**A target maximum zone-centre phonon frequency without LO shift in crystals that contain indium**

Out of 9 crystals that contain indium, we want the one with a maximum zone-centre phonon frequency without LO shift of 333.30 cm⁻¹, give or take 10.00 cm⁻¹. Each candidate gets its own PET-MAD-S 1.6 run in UPET.

We already know the mean nearest-neighbour distance of each candidate from earlier calculations. Here they are.

| candidate | mean nearest-neighbour distance (Å) |
|---|---|
| Y2ScInN4 (P2/m) | 2.34 |
| AlIn2Sb2P (I-4m2) | 2.63 |
| In3SbAs2 (P3m1) | 2.67 |
| AlGaIn4Sb6 (Cm) | 2.75 |
| Al2InBAs4 (Pm) | 2.30 |
| In2Sb2Te3Se3 (Imm2) | 2.90 |
| ScGaIn2N4 (P3m1) | 2.06 |
| GaIn5BiP5 (Pmm2) | 2.55 |
| InCuSeS (R3m) | 2.41 |

Here is a useful trend. Among crystals that contain indium, when the mean nearest-neighbour distance is larger, the maximum zone-centre phonon frequency without LO shift is mostly lower. Earlier results show this. We follow it.

1. For AlGaIn4Sb6, the maximum zone-centre phonon frequency without LO shift is 295.83 cm⁻¹. That's our starting point.
2. The value is too low, so we move to a smaller mean nearest-neighbour distance. We take AlIn2Sb2P (2.63 Å) and get 321.70 cm⁻¹.
3. Draw a straight line through the last two results. Target at a mean nearest-neighbour distance of about 2.58 Å. So we take GaIn5BiP5, whose mean nearest-neighbour distance is 2.55 Å. That gives 338.06 cm⁻¹.

So this is the crystal we were looking for.